Task: find the biaxial strain in the (010) plane at which the mean nearest-neighbour distance of TaNbP2 (Imm2) reaches 2.484 Å, within 0.001 Å. Calculations with PBEsol in VASP answer this. Calculations can be set up at -3, -2, -1 and 0 % and at no other settings.

The first run, at 0 %, gives 2.513 Å.

Stretching a crystal usually moves its atoms apart. As the value is too high, -2 % is the next setting to try. It gives 2.494 Å.

A straight-line estimate gives about -3.1 %. The nearest setting, -3 %, yields 2.485 Å.

That meets the target within the tolerance. The search stops here after three runs.